# Which strain along [11-20] under uniaxial stress gives the wanted volume per atom for ZnCoTe2 (P-3m1)

I looked for the strain along [11-20] under uniaxial stress at which ZnCoTe2 (P-3m1) has a volume per atom of 19.42 Å³, within 0.01 Å³. The runs used PBEsol in GPAW 26.7.0. Keep in mind that the settings are limited to -1.5, -0.75, 0, +0.75 and +1.5 %.

At 0 %, the result was 19.48 Å³. The value so far is too high. We know that stretching a crystal usually gives it more volume. So I tried −1.5 % next. It gives 19.42 Å³. This lies within the tolerance of the target. The search took two runs.